### Identifying one of the crystals of space group Fm-3m with a specified minimum direct gap

This entry records a search among 12 crystals of space group Fm-3m for one with a minimum direct gap of 2.0 eV, to within 0.2 eV. Candidates are calculated one after another using PBEsol in SIESTA. From previous calculations, the following values of the formation energy are known for the candidates.

```
candidate,formation energy (eV/atom)
Ba2CaMoO6,-3.005
NaLaZr2O6,-3.296
K2SnF6,-2.884
Ba2LaSbO6,-2.779
Rb2ScTlCl6,-2.043
SrCaSn2O6,-2.215
Na3YF6,-3.263
Rb2AgSbBr6,-1.283
Ca2TaAlO6,-3.246
Ag6HgCl8,-0.580
Sr2TaAlO6,-3.286
Ba2TaAlO6,-3.257
```

The choice is guided by a trend seen in earlier results for crystals of space group Fm-3m: where the formation energy is higher, the minimum direct gap is mostly smaller.

The first calculation, for Na3YF6, yielded 5.3 eV. The value lies above the target. The next calculation was for Rb2AgSbBr6, which has a higher formation energy (−1.283 eV/atom), and the result was 1.9 eV. This identifies the crystal in question, and no further candidates were examined.